For Ge (diamond), we searched for the share of Ge replaced by Sn that brings the lattice parameter a to 4.32 Å, allowing a deviation of 0.03 Å, using MACE-MPA-0 as implemented in MACE 0.3.16. Runs are available at 0, 25, 50, 75 and 100 % and at no other settings.

The first run, at 75 %, gives 4.50 Å. The value lies above the target. With only one point we cannot tell the direction, so we tried 25 % next and obtained 4.18 Å.

From a straight line through the last pair of results, the target should be reached near 47 %. The nearest setting available to us is 50 %, and it yields 4.32 Å. This meets the target of 4.32 Å within the tolerance, which concludes the search.